The aim is to find, among 12 crystals of space group C2, a crystal whose mean nearest-neighbour distance is 2.6424 Å to within 0.0100 Å. Candidates were calculated one after another using PBEsol in GPAW 26.7.0. The table below lists the mean atomic mass of each candidate, which is already known.

| candidate | mean atomic mass (u) |
|---|---|
| TeSe5 | 87.1 |
| Si3SnO8 | 27.6 |
| Ga3Au2Pt | 133.0 |
| Al3In2As5 | 68.5 |
| Al3InCd2Se8 | 75.2 |
| CdPb2Te3 | 151.6 |
| Cd2Ge2Bi2AsP | 111.7 |
| Ga3In5Se8 | 88.4 |
| RhRu | 102.0 |
| Zn2Sn2SbP3 | 72.9 |
| In2Cu2TeS3 | 72.6 |
| Zn4SiPb3As8 | 94.4 |

In earlier results for crystals of space group C2, crystals with a higher mean atomic mass have mostly shown a larger mean nearest-neighbour distance. This observation is used to choose among the candidates.

1. The search begins with Zn2Sn2SbP3, which gives 2.4322 Å.
2. The value lies below the target. RhRu, whose mean atomic mass is higher at 102.0 u, is therefore calculated next and gives 2.6373 Å.

This is the crystal that was looked for, and the search concludes after two runs.